## Data on Si (diamond): density versus biaxial strain in the (110) plane

At which biaxial strain in the (110) plane does the density of Si (diamond) come to 2.284 g/cm³, within 0.005 g/cm³? The question was answered with WC calculations carried out in GPAW. Runs are available at -1, 0, +1 and +2 % and at no other settings, which means the setting in question can only be one of these.

At 0 %, the first value obtained is 2.321 g/cm³. It is known that stretching a crystal usually lowers its density. With the current value too high, this pointed the search toward +2 %, and the run there gave 2.252 g/cm³. A straight line through the last two runs reaches the target at about +1.1 %, so the nearest available setting, +1 %, is taken next and gives 2.287 g/cm³. The result is within the tolerance of the target, which concludes the search.